Which of 8 crystals of space group P3m1 that contain carbon has a lattice parameter a of 3.2868 Å, to within 0.0100 Å? The lattice parameter a is calculated for one candidate at a time, with rev-vdW-DF2 in VASP 6.6.1.

Each candidate is listed below together with its mean atomic mass, which is known in advance.

| candidate | mean atomic mass (u) |
|---|---|
| GeAs2Te5C | 96.94 |
| TiSi2C3 | 23.34 |
| Si5SnPbC5 | 43.87 |
| GePbTeC | 104.86 |
| Si4GeC3 | 27.63 |
| ZrSi4Ge2C3 | 38.49 |
| Zr3Si3Ge2C4 | 45.94 |
| Si3GePb2C4 | 61.93 |

Among crystals of space group P3m1 that contain carbon, a higher mean atomic mass has mostly gone with a larger lattice parameter a in earlier results. This helps us decide which candidate to try. We start with Si4GeC3. Its lattice parameter a is calculated to be 3.0462 Å. To bring the value up, we pick a crystal with a higher mean atomic mass: Zr3Si3Ge2C4, at 45.94 u. This gives 3.3400 Å. A straight line through the last two results puts the target at a mean atomic mass of about 42.62 u. Of the remaining candidates, Si5SnPbC5 comes nearest (43.87 u), and it gives 3.1201 Å. Over three runs, no crystal matched. Taking the results and the search rule together, the mean atomic mass of the crystal sought ought to lie between 43.87 u and 45.94 u. No candidate left untried has a value in that range, so the search ends here. The best result was 3.3400 Å, for Zr3Si3Ge2C4.